The question is which of 10 crystals of three elements has a minimum direct gap of 1.129 eV within 0.050 eV. To answer it, we calculate the minimum direct gap with WC in FLEUR, taking the candidates one by one. Before these calculations were made, the crystal structures had been relaxed with a different method, rVV10. The mean atomic mass of each candidate is known beforehand and is listed below.

```
candidate	mean atomic mass (u)
CdSnO2 (P4mm)	65.78
WMoTe4 (P-6m2)	131.70
W3MoSe8 (P-6m2)	106.60
Ge2SeS (Pmn2_1)	64.07
W3MoTe8 (P-6m2)	139.02
CdGe2I6 (P-3m1)	113.23
CdGe2Cl6 (P-3m1)	52.26
Sc2Ge2Te5 (P-3m1)	97.02
Ge2Sb2Te5 (P-3m1)	114.09
CdGe2Br6 (P-3m1)	81.90
```

Since earlier results for crystals of three elements mostly pair a higher mean atomic mass with a smaller minimum direct gap, we can use the mean atomic mass to steer the search among these candidates.

1. Our first choice is CdSnO2, for which we obtain 1.212 eV.
2. Since the result is too high, CdGe2Br6 comes next. Its mean atomic mass of 81.90 u is higher. The calculation gives 2.113 eV.
3. The result for CdGe2Br6 moved away from the target, against the rule of thumb, so the mean atomic mass is evidently not all that counts. We nevertheless continue the search. As the last result is too high, we pick WMoTe4, whose mean atomic mass of 131.70 u is higher, and find 0.829 eV.
4. By a linear estimate from the last two results, the target should lie at a mean atomic mass of about 120.06 u. The candidate left that comes nearest is Ge2Sb2Te5, with 114.09 u, and its result is 0.329 eV.
5. Contrary to the rule of thumb, Ge2Sb2Te5 took us further from the target, which shows that the mean atomic mass does not decide everything. The search goes on. As the last result is too low, we pick W3MoSe8, whose mean atomic mass of 106.60 u is lower, and find 1.142 eV.

Since this is within the tolerance of the target, this crystal is the one we were looking for.